### Matching a target longitudinal speed of sound among crystals of space group P3m1

Using PET-OMat-S in UPET, we calculate the longitudinal speed of sound of 10 crystals of space group P3m1 one after another until one reaches 4.03 km/s within 0.20 km/s. For each candidate, the volume per atom is known from earlier calculations and appears in the table below.

| candidate | volume per atom (Å³) |
|---|---|
| AlIn2N3 | 14.20 |
| Mg3CdO4 | 13.37 |
| ZnCd5Se3S3 | 26.98 |
| HfMoSi2C4 | 12.47 |
| Al3Sb2As | 27.94 |
| AlGaInP3 | 22.66 |
| CuAuSn2 | 21.60 |
| NiAg2Sn | 18.07 |
| TiAlN2 | 11.50 |
| CrMoCN | 9.38 |

Among crystals of space group P3m1, a larger volume per atom mostly goes with a lower longitudinal speed of sound in earlier results. We use this trend to choose the next candidate.

For Mg3CdO4, the first candidate, we obtain a longitudinal speed of sound of 6.40 km/s. Being above the target, this points to a crystal with a larger volume per atom, and CuAuSn2, at 21.60 Å³, yields 3.29 km/s. The last two results place the target at a volume per atom of about 19.64 Å³ on a straight line. Nearest among the remaining crystals is NiAg2Sn (18.07 Å³), which gave 3.31 km/s. The value falls short of the target, and we choose AlIn2N3, whose volume per atom is smaller at 14.20 Å³. It gives 6.20 km/s. Search terminated without result. From the results so far and the search rule, the sought crystal should have a volume per atom between 14.20 Å³ and 18.07 Å³. None of the untried candidates falls in this interval. Closest value obtained: 3.31 km/s, for NiAg2Sn.